Finding the right thickness of a film with (100) faces for the work function of VO2 (P4_2/mnm)

This search looks for the thickness of a film with (100) faces that gives VO2 (P4_2/mnm) a work function of 5.804 eV, within 0.006 eV. Each run is a calculation with PBE in VASP 6.6.1. The calculations could be run only at 4.6, 6.9, 9.2 and 11.5 Å.

At 11.5 Å, the first calculation yields 5.822 eV. The first run sat at one end of the range of settings, and its result came out too high. That leaves settings on one side only. The next run, at 6.9 Å, gives 5.786 eV. The target is caught between 6.9 Å and 11.5 Å. So we run at 9.2 Å, inside that range. It yields 5.800 eV. At 9.2 Å, the result is 5.800 eV. That meets the target of 5.804 eV. The search took three runs.